At which share of As replaced by P does the longitudinal speed of sound of GaAs (zinc blende) come to 5.3 km/s, within 0.1 km/s? I answered this with calculations using GFN1-xTB in tblite. Only 0, 25, 50 and 75 % can be used as settings.

Starting at 25 %, I obtain 4.6 km/s. This is below the target, and a single run does not show which way to go, so I made a second run at 75 %. It gives 5.3 km/s. That is close enough to the target of 5.3 km/s, and no further runs were needed.